### Crystals of space group Fmmm screened for a given bulk modulus

We searched 11 crystals of space group Fmmm for one with a bulk modulus of 209.9 GPa, within 7.0 GPa, calculating the bulk modulus of each candidate in turn with PET-MAD-S 1.6 in UPET. We started from the volume per atom of the candidates, which earlier calculations had already provided, as given below.

| candidate | volume per atom (Å³) |
|---|---|
| AlInCu | 16.91 |
| Cs2Pd2PtS4 | 27.21 |
| Sc2AlIn3N6 | 11.50 |
| NbW6 | 16.22 |
| Ta2Mo | 17.22 |
| AlCuSn | 17.47 |
| NbMo2 | 16.45 |
| Ti8Si7Ge | 14.69 |
| VW2Si4Ge2 | 13.65 |
| Cs2Pt3S4 | 27.56 |
| WMo6 | 15.84 |

Previous results for crystals of space group Fmmm pointed to a lower bulk modulus in those with a larger volume per atom, and this served as the guide for the search.

1. The calculation for the first candidate, WMo6, gave 182.3 GPa.
2. That was too low, so a crystal with a smaller volume per atom came next: VW2Si4Ge2, whose volume per atom was 13.65 Å³. It gave 183.4 GPa.
3. The value fell short of the target, so the search turned to a crystal with a smaller volume per atom, Sc2AlIn3N6 at 11.50 Å³. The result was 203.7 GPa.

That result matched 209.9 GPa within the tolerance, so the search stopped after three runs.